At which biaxial strain in the (010) plane does the density of WMo3S8 (Pmm2) reach 5.38 g/cm³, within 0.03 g/cm³? We answer this with MACE-MPA-0+D3(BJ) calculations in MACE 0.3.16. Runs are only possible at the following settings: -3, -1.5, 0, +1.5 and +3 %.

We start at 0 %, which gives 5.64 g/cm³. It is well established that stretching a crystal usually lowers its density. With the current value too high, the sensible next choice is +1.5 %, and it yields 5.51 g/cm³. A linear estimate through the two most recent results points to about +3.0 %. At +3 %, the nearest setting available, we get 5.39 g/cm³. This meets the tolerance, and the search ends here, having taken three runs in total.